Question: which of 11 crystals that contain nitrogen has a minimum direct gap of 3.315 eV, within 0.080 eV? The minimum direct gap is calculated for one candidate at a time with PBE in GPAW with local orbitals. Already available for all candidates is the mean atomic mass, shown below.

| candidate | structure | mean atomic mass (u) |
|---|---|---|
| YBe2N2Cl | P-6m2 | 28.40 |
| GeSnN2 | Ima2 | 54.84 |
| Hf3Ge3N8 | Pm | 61.82 |
| HfSi5N8 | Pm | 30.78 |
| SiGeN2O | Cc | 28.95 |
| AlN | P6_3/mmc | 20.49 |
| ScInN2 | Cm | 46.95 |
| Si5PbN8 | Pm | 32.83 |
| Ge3N4 | P6_3/m | 39.13 |
| Si2GeN4 | P2_1/m | 26.40 |
| Si3Ge3N8 | Pm | 29.59 |

As earlier results for crystals that contain nitrogen show, a higher mean atomic mass usually means a smaller minimum direct gap. Candidates are chosen with this in mind.

A first calculation for GeSnN2 returns 1.538 eV. Since the result falls short, HfSi5N8 is chosen for its lower mean atomic mass of 30.78 u. Result: 2.877 eV. Drawing a straight line through the last two points places the target near a mean atomic mass of 22.91 u. AlN (20.49 u) is nearest among those left and gives 3.270 eV. This is the crystal the search was looking for, so it ends here.